This search covers 9 crystals of space group Pm that contain carbon. The goal is a formation energy of 0.613 eV/atom within 0.050 eV/atom, and candidates are calculated one after another using PET-OMat-S in UPET. Previous calculations provide the mean nearest-neighbour distance for every candidate:

```
candidate,mean nearest-neighbour distance (Å)
Ta7NbC2N2,2.181
Si3Pb5C4,2.087
TiTa2Nb3C6,2.213
TaNb7C2N2,2.186
Ge3SnC4,1.814
HfSi5Ge3C3,2.066
Si3Ge5C4,1.944
TiNb5CrWC4,2.125
Si3Sn5C4,2.046
```

Among crystals of space group Pm that contain carbon, a larger mean nearest-neighbour distance has mostly gone with a lower formation energy in earlier results, and this guides which candidate to try next.

Run 1: HfSi5Ge3C3, giving 0.239 eV/atom. The result falls short, so we pick Si3Ge5C4, with a smaller mean nearest-neighbour distance of 1.944 Å. Its result is 0.429 eV/atom. According to a straight line through the two most recent results, the target corresponds to a mean nearest-neighbour distance of about 1.826 Å. The candidate closest to this value is Ge3SnC4, with 1.814 Å, and it produces 0.584 eV/atom. That meets the requirement, and this crystal is the one the search was after. The search took three runs.